At which strain along [001] under uniaxial stress does Hf2TiN3 (C2/m) attain a volume per atom of 10.69 Å³, to within 0.01 Å³? This was determined from PBEsol calculations performed with VASP. Calculations are available only at the following settings: -3, -2, -1 and 0 %.

At 0 %, the calculation gives 10.75 Å³.

Because stretching a crystal usually gives it more volume, a value that is too high indicates on which side the target lies. The next run was therefore made at -2 % and yielded 10.64 Å³.

Drawing a straight line through the two most recent runs gives an estimate of about -1.1 %. The nearest setting available is -1 %, which yields 10.69 Å³.

This lies within the tolerance of the target value, and the search therefore stops here.

The calculations described above are listed in the following table in the order in which they were performed.

| strain (%) | volume per atom (Å³) |
|---|---|
| 0 | 10.75 |
| -2 | 10.64 |
| -1 | 10.69 |